Selecting among crystals of three elements by maximum lasting d-shell moment

To find a crystal with a maximum lasting d-shell moment of 4.80 μB within 0.20 μB among 14 crystals of three elements, candidates are calculated one after another with PBEsol+DMFT in w2dynamics. Geometries come from a separate, earlier relaxation with r2SCAN+rVV10. DMFT describes the paramagnet at 600 K.

The table below lists the maximum instantaneous d-shell moment of every candidate, taken from earlier calculations.

```
candidate          max. instantaneous moment of a d shell (μB)
Ga2Fe2Se5 (P-3m1)                                         3.83
MoSnTe4 (P-6m2)                                           1.80
BiFeO3 (P4mm)                                             4.69
Ga2Fe2O5 (P-3m1)                                          3.87
MnSnSe4 (C2/m)                                            3.44
NiPtO4 (P-3m1)                                            1.24
MnGeTe3 (R-3)                                             4.02
TiSnS4 (P2/m)                                             1.41
Ga2Fe2Te5 (P-3m1)                                         3.88
ZrCrSe4 (P2/m)                                            3.21
Ga2Fe2S5 (P-3m1)                                          3.81
ZrVSe4 (P2/m)                                             2.03
VSnSe4 (C2/m)                                             2.02
TiMoTe4 (P-6m2)                                           1.80
```

Within crystals of three elements, those with a larger maximum instantaneous d-shell moment have mostly shown a larger maximum lasting d-shell moment in earlier results, and the selection follows this rule.

The search opens with Ga2Fe2Se5, at 3.80 μB. A value that is too low calls for a larger maximum instantaneous d-shell moment, so BiFeO3, whose maximum instantaneous d-shell moment is 4.69 μB, is calculated next, giving 4.66 μB. The search therefore ends here, with this crystal as the one sought.